# Biaxial strain in the (111) plane needed to reach a target volume per atom in Fe (bcc)

The task is to find the biaxial strain in the (111) plane at which Fe (bcc) has a volume per atom of 10.73 Å³, to within 0.04 Å³. The calculations use LDA in CP2K. For this question, results exist at 0, +1.5, +3 and +4.5 % only.

We begin at +3 %, where the calculation gives 11.05 Å³. Because stretching a crystal usually gives it more volume, a result that is too high tells us which side to search on. The next run uses 0 % and gives 10.61 Å³.

Drawing a straight line through the last two points gives about +0.8 % for the target. The nearest setting we can use is +1.5 %. It gives 10.82 Å³. No available setting meets the target. Of the neighbouring settings 0 % and +1.5 %, whose results bracket 10.73 Å³, neither is close enough, and +1.5 % comes nearest with 10.82 Å³. Linear interpolation between them puts the target at about +0.9 %.

All runs discussed so far are collected in the following table, in the order they were made.

| strain (%) | volume per atom (Å³) |
|---|---|
| 3 | 11.05 |
| 0 | 10.61 |
| 1.5 | 10.82 |